Locating the biaxial strain in the (010) plane at which WMoTe3S (Imm2) attains a given volume per atom

For WMoTe3S (Imm2), the biaxial strain in the (010) plane is sought at which the volume per atom equals 22.303 Å³ to within 0.060 Å³. The calculations employ LDA and were run in SIESTA 5.4.2. Only the settings -3, -2, -1 and 0 % are open to calculation in the present work.

The initial run was made at 0 % and produced 22.759 Å³. Because stretching a crystal usually gives it more volume, a value that is too high indicates which side of the range to pursue. The run at −1 % was chosen on that basis and yields 22.444 Å³. As the last step did not go far enough, though in the right direction, the next setting was −2 %. It produced 22.130 Å³. The available settings do not permit a result within the tolerance. The results for −2 % and −1 %, which are adjacent, bracket the target of 22.303 Å³ without either falling inside the tolerance. The setting −1 % comes nearest, with 22.444 Å³, and linear interpolation gives an estimate of about −1.4 % for the target.